This search seeks the biaxial strain in the (001) plane for which Si2GeSnO8 (Pm) has a band gap of 4.03 eV, with a tolerance of 0.02 eV. Each run is an HSE06@PBE calculation performed in GPAW 26.7.0. Prior to these calculations, all structures were relaxed with PBEsol. Calculations are available only at the following settings: -1.5, -0.75, 0, +0.75 and +1.5 %.

The search begins at -0.75 %, where the result is 4.34 eV. This is above the target, and a single run does not show in which direction to move. A second run is therefore made at +0.75 %, giving 4.14 eV. According to a linear estimate based on the last two runs, the target should be met at about +1.57 %. At +1.5 %, the nearest setting that can be used, the result is 4.04 eV. With this result inside the tolerance, the search is complete after three runs.